**Screening crystals of space group R-3m for a target value of the elastic constant C13**

From 9 crystals of space group R-3m, a crystal is to be identified whose elastic constant C13 is 150.8 GPa, within 5.0 GPa. The elastic constant C13 is obtained one candidate at a time from SevenNet-0 calculations in SevenNet. Earlier calculations provide the mean nearest-neighbour distance for every candidate, as shown below.

```
candidate   mean nearest-neighbour distance (Å)
NbCu                                     2.7662
Ca2Hg3Sn                                 3.1837
BaCaF4                                   2.4565
Cd2SeS                                   2.7999
CoNi4Si10                                2.3286
SnPb4Se3S2                               3.0292
Ti3Nb2N5                                 2.1561
Zn2SeS                                   2.6132
Hg2SeS                                   2.8431
```

The choice is guided by earlier results for crystals of space group R-3m: where the mean nearest-neighbour distance is larger, the elastic constant C13 mostly takes a smaller value.

The search begins with Hg2SeS. Its elastic constant C13 is calculated to be 41.0 GPa.

The value is too low. Taking CoNi4Si10 next, whose mean nearest-neighbour distance is 2.3286 Å and thus smaller, gives 129.8 GPa.

A straight line through the last two results puts the target at a mean nearest-neighbour distance of about 2.2069 Å. Of the crystals left, Ti3Nb2N5 comes nearest, with 2.1561 Å. It gives 234.3 GPa.

The search therefore ends without a match. On the evidence of the results so far and the rule that guided the search, the wanted crystal should have a mean nearest-neighbour distance between 2.1561 Å and 2.3286 Å, yet none of the untried candidates falls within that interval. The closest value obtained was that of CoNi4Si10, at 129.8 GPa.